Among 8 crystals that contain tellurium, we look for one whose volume per atom comes to 33.95 Å³, allowing 0.20 Å³ either way. We calculate the volume per atom with r2SCAN in GPAW, one crystal at a time.

We already know the mean atomic mass of every candidate. It is shown in the table below.

```
candidate           mean atomic mass (u)
Ti6FeTeS (P-6)                     55.86
CdCu2SnTe4 (I-42m)                108.58
Ge4Sn3Te6Se (Cm)                  106.52
Cd3Te2S (P31m)                    104.08
RbAuTe (P6_3/mmc)                 136.68
Hg6Te4SeS (C222)                  152.08
MgCdHgTe3 (P3m1)                  120.02
NaAlTeS (Pmm2)                     52.41
```

When we choose among the candidates, a pattern from earlier results helps. In crystals that contain tellurium, those with a higher mean atomic mass mostly also have a larger volume per atom.

First we take CdCu2SnTe4, for which the volume per atom is 30.10 Å³. Too low. So the next pick has a higher mean atomic mass. RbAuTe, with 136.68 u, gives 33.91 Å³. This falls within the tolerance, so the search is complete after two runs, and this crystal is our answer.